For CsCdBr3 (P6_3/mmc), the shear strain between [11-20] and [1-100] yielding a minimum direct gap of 2.93 eV to within 0.01 eV is sought. PBE calculations with FLEUR are used for this purpose. Prior to these calculations, all structures were relaxed with PBEsol. Only the settings 0, +1.8, +3.6 and +5.4 % were accessible to the calculations.

A value of 2.96 eV results from the initial calculation at 0 %. The value from the first run at an extreme setting was found to be too high, which left settings on one side only. +3.6 % was taken next and gave 2.89 eV. The target is estimated at roughly +1.5 % by a straight line through the last two points. The calculation is performed at the nearest available setting, +1.8 %, giving 2.93 eV. The result falls within the tolerance, and the search was terminated at this point.